## The transverse speed of sound of crystals of space group P4/mmm and the search for a target value

The question is which of 12 crystals of space group P4/mmm reaches a transverse speed of sound of 1.695 km/s, to within 0.100 km/s. Each candidate is calculated in turn using PBEsol in GPAW. The following table gives the known mean atomic mass of each candidate.

```
candidate  mean atomic mass (u)
LuIn2Ge                  119.31
TiAl5Rh                   40.81
HgCdTe2                  142.05
Cs2CuBiF6                 65.23
Nb2RuMo                   95.71
CaHfSO2                   56.53
Al2NiCu                   44.05
InCuPb2                  148.19
Ta2RuW                   161.70
TiVB2                     30.11
AlGaIr2                  120.29
CaMgS2                    32.13
```

For crystals of space group P4/mmm, earlier results show that a higher mean atomic mass mostly goes with a lower transverse speed of sound, and the choice of candidates followed this trend. The first candidate is CaHfSO2, and its transverse speed of sound comes out as 3.554 km/s. Since the value is too high, the next candidate is AlGaIr2, with a higher mean atomic mass of 120.29 u. Its result is 2.140 km/s. A straight line through the last two results suggests a mean atomic mass near 140.36 u. Of those remaining, HgCdTe2 (142.05 u) is closest, and it gives 1.615 km/s. The search stopped here, since this crystal gives the required value within the tolerance.